Using VASP 6.6.1 and rev-vdW-DF2, we look for the strain along [100] under uniaxial stress at which the calculated volume per atom of HfS3 (P2_1/m) equals 20.439 Å³, allowing a deviation of 0.040 Å³. Only -3, -1.5, 0, +1.5 and +3 % are available as settings for the runs, and any answer must be chosen from among them.

At 0 %, where we start, the calculation gives 20.227 Å³. Since the value is too low and stretching a crystal usually gives it more volume, there is no need to test settings on the other side. The next run, at +3 %, produces 20.647 Å³.

A linear estimate from the last two runs puts the target at roughly +1.5 %. The nearest setting available is +1.5 %, which gives 20.439 Å³. The result is within the accepted tolerance, so we can stop.